## Which of the films with (001) faces that contain tin has the required surface energy

Among 11 films with (001) faces that contain tin, which has a surface energy of 0.57 J/m², within 0.04 J/m²? We calculate the surface energy for one candidate after another with MACE-MPA-0 in MACE 0.3.16.

The mean nearest-neighbour distance of each candidate is known from earlier calculations and is listed below.

| candidate | crystal structure | film | mean nearest-neighbour distance (Å) |
|---|---|---|---|
| Ni3CuSn2(001) | Immm | 12.8 Å | 2.560 |
| SnO2(001) | P4_2/mnm | 8.0 Å | 2.029 |
| Ni2CuSn(001) | Cmcm | 8.6 Å | 2.561 |
| Cd2Ni3Sn2(001) | C2/m | 9.8 Å | 2.572 |
| Ag3Sn(001) | Pmmn | 10.5 Å | 2.949 |
| SrSnO3(001) | Pnma | 11.4 Å | 2.147 |
| CuAuSn(001) | I4/mmm | 6.5 Å | 2.781 |
| GeSnO4(001) | P2/c | 10.1 Å | 1.901 |
| PtSn4(001) | Ccce | 9.8 Å | 2.721 |
| Ti3Sn(001) | Cmcm | 7.1 Å | 2.850 |
| Cu2AgSn(001) | Cmcm | 8.8 Å | 2.707 |

Among films with (001) faces that contain tin, a larger mean nearest-neighbour distance mostly goes with a lower surface energy, according to earlier results. The search uses this rule.

We begin with Ni2CuSn(001) and obtain 1.17 J/m². The result exceeds the target. We therefore choose Ag3Sn(001), whose mean nearest-neighbour distance is larger (2.949 Å), and obtain 0.55 J/m². This is the required crystal. The search took two runs.